Calculations with PBEsol in SIESTA are used to find, among 9 crystals of space group P4/mmm that contain tellurium, one with a bulk modulus of 42 GPa within 1 GPa. Each calculation treats a single candidate. For each candidate, the table below gives the formation energy obtained in previous calculations.

<table>
<tr><th>candidate</th><th>formation energy (eV/atom)</th></tr>
<tr><td>Na2LiTlTe3</td><td>-0.500</td></tr>
<tr><td>MgSnTe2</td><td>-0.547</td></tr>
<tr><td>Li2AlPTe</td><td>-0.530</td></tr>
<tr><td>Li2GaPTe</td><td>-0.480</td></tr>
<tr><td>GaInTe2</td><td>-0.256</td></tr>
<tr><td>Li2InPTe</td><td>-0.493</td></tr>
<tr><td>Ge2TeSe</td><td>-0.158</td></tr>
<tr><td>AgInTe2</td><td>-0.107</td></tr>
<tr><td>NaLi2TlTe3</td><td>-0.497</td></tr>
</table>

In earlier results for crystals of space group P4/mmm that contain tellurium, the formation energy and the bulk modulus mostly rise together, a higher formation energy corresponding to a higher bulk modulus. This trend directs the search.

1. Na2LiTlTe3 is calculated first and gives 28 GPa.
2. The result falls short of the target. The next candidate is therefore GaInTe2, whose formation energy is higher at -0.256 eV/atom. Its result is 52 GPa.
3. The value lies above the target. Choosing a lower formation energy, the next candidate is Li2GaPTe at -0.480 eV/atom, giving 42 GPa.

Since this crystal matches the target of 42 GPa, the search concludes with it.